Screening crystals of space group P3m1 for a target minimum direct gap

Which of 11 crystals of space group P3m1 has a minimum direct gap of 0.326 eV, within 0.060 eV? The minimum direct gap is calculated for one candidate at a time with WC in GPAW. The following values of mean nearest-neighbour distance come from earlier calculations on the candidates.

```
candidate  mean nearest-neighbour distance (Å)
Al2GaSb3                                 2.656
CaBeSeS                                  2.347
ScBN2                                    1.685
Al3SbAs2                                 2.492
Ga3AsP2                                  2.387
AlAgS2                                   2.401
AgGaS2                                   2.431
MgHgTeSe                                 2.677
Al2GaP3                                  2.369
Al2GaAs3                                 2.460
GaBPN                                    1.776
```

Earlier results for crystals of space group P3m1 show that those with a larger mean nearest-neighbour distance mostly have a smaller minimum direct gap. This guides the choice of the next candidate.

1. First, Al2GaP3 is calculated. Its minimum direct gap is 2.017 eV.
2. That is too high, so a crystal with a larger mean nearest-neighbour distance comes next: MgHgTeSe, whose mean nearest-neighbour distance is 2.677 Å. It gives 0.328 eV.

This is the crystal the search was looking for, found after two runs.